Among 12 crystals of space group Pnma, one is sought whose linear thermal expansion coefficient at 300 K equals 22.9 ×10⁻⁶/K within 0.3 ×10⁻⁶/K. The candidates are calculated one after the other with PET-OMAD-S in UPET.

The table below lists the bulk modulus of each candidate, as obtained in earlier calculations.

```
candidate	bulk modulus (GPa)
PdSi	158
ZrPdSi	156
Mg2Ge	51
TiB	186
HfPtSi	187
LaGe	62
TiNiSi	172
HfRuSi	187
TaPtSi	214
LaSi	66
TiPtSi	187
ZrSi	133
```

The choice is guided by earlier results for crystals of space group Pnma: where the bulk modulus is higher, the linear thermal expansion coefficient at 300 K mostly takes a smaller value.

1. The first crystal calculated is HfRuSi, with a result of 8.1 ×10⁻⁶/K.
2. The value is too low. Taking Mg2Ge next, whose bulk modulus is 51 GPa and thus lower, gives 22.8 ×10⁻⁶/K.

This crystal therefore satisfies the condition, and the search ends after two runs.